### Finding the pressure that gives Mg2TiSiO6 (R3) a chosen band gap

At what pressure does the band gap of Mg2TiSiO6 (R3) reach 6.33 eV, to within 0.01 eV? We answer this with calculations using r2SCAN0 in VASP. Before these calculations, all structures were relaxed using PBE. The set of available settings is limited to 0, 3, 6 and 9 GPa.

A first run at 0 GPa yields 6.15 eV. At the extreme setting the value is too low. With no setting further out to try, the search has to continue on the opposite side, and 6 GPa is the next candidate. Its result is 6.27 eV. A straight line through the last two runs reaches the target at about 9.0 GPa. The nearest available setting is 9 GPa, which gives 6.32 eV. This result is close enough to the target, so no further runs are needed.

The runs discussed so far are summarised below, in the order in which they were performed.

| pressure (GPa) | band gap (eV) |
|---|---|
| 0 | 6.15 |
| 6 | 6.27 |
| 9 | 6.32 |